The task: find among 14 films that contain tantalum one whose density of states near the Fermi level is 1.5 states/eV per atom, within 0.1 states/eV per atom. I worked through the candidates one at a time with PBE in Quantum ESPRESSO 7.5. Here is the mean nearest-neighbour distance of each candidate, as found in earlier calculations.

| candidate | crystal structure | film | mean nearest-neighbour distance (Å) |
|---|---|---|---|
| TaWMo(010) | Fmm2 | 6.9 Å | 2.735 |
| TiTa(0001) | – | 9 Å, Ta at the surface | 2.875 |
| TaNbC2(11-20) | P-6m2 | 6.2 Å | 2.104 |
| TaW(010) | Cmmm | 4.6 Å | 2.679 |
| Ta3Si4Ge2(001) | C2 | 20.0 Å | 2.603 |
| Ta2RuRe(110) | Heusler | 6.8 Å | 2.701 |
| TaAl(11-20) | R-3m | 5.8 Å | 2.747 |
| TaNb(110) | – | 9 Å, Ta at the surface | 2.782 |
| TaWSi4(100) | Cmmm | 9.2 Å | 2.592 |
| TaC(001) | rock salt | 17.9 Å | 2.202 |
| TaVC2(11-20) | R-3m | 9.2 Å | 2.085 |
| TaVN2(100) | Imm2 | 8.6 Å | 2.070 |
| Ta2NbCN2(010) | Amm2 | 13.8 Å | 2.072 |
| TaVWSi6(001) | – | 13 Å, V at the surface | 2.521 |

To pick the next candidate, I leaned on a pattern seen in earlier results for films that contain tantalum: where the mean nearest-neighbour distance is larger, the density of states near the Fermi level is mostly higher as well.

I began with TaAl(11-20) and got 0.8 states/eV per atom. Since the value is too low, I chose TiTa(0001), with a mean nearest-neighbour distance of 2.875 Å, which is larger. The result is 1.8 states/eV per atom. The linear estimate from the last two results is a mean nearest-neighbour distance of about 2.837 Å. TaNb(110), with 2.782 Å, is nearest among those left and gives 1.5 states/eV per atom. With this, the search is over: this crystal is the one I was after.